Among 11 crystals that contain silicon, the aim is to find one whose Fermi velocity is 6.4 ×10⁵ m/s, within 0.1 ×10⁵ m/s. Each candidate is calculated in turn with PBEsol using CP2K 2026.2. Before these calculations, the structures were relaxed with a different method, r2SCAN. Below, each candidate is listed with its mean atomic mass, which is known beforehand.

```
candidate  structure  mean atomic mass (u)
NbSiC2           R3m                  36.3
NbVSiC           R3m                  46.0
Ti2SiGe         Pmmm                  49.1
TaMoSiC          R3m                  79.2
NiPdSi2         Pmm2                  55.3
TaWSi2          R-3m                 105.2
W2SiC           R-3m                 101.9
W2SiGe          Pmmm                 117.1
HfWSiC           R3m                 100.6
Ta2SiGe         Immm                 115.7
TiNbSiGe        Cmm2                  60.4
```

The choice is guided by a trend seen in earlier results for crystals that contain silicon: those with a higher mean atomic mass mostly show a higher Fermi velocity.

For the first candidate, NbSiC2, the result is 3.4 ×10⁵ m/s. Too low, so TaWSi2 is tried next, with a higher mean atomic mass of 105.2 u. Its result is 4.7 ×10⁵ m/s. That is too low, so a crystal with a higher mean atomic mass comes next: W2SiGe, whose mean atomic mass is 117.1 u. It gives 6.4 ×10⁵ m/s. Since the value is within the tolerance, this crystal is the answer, and no further crystals need to be checked.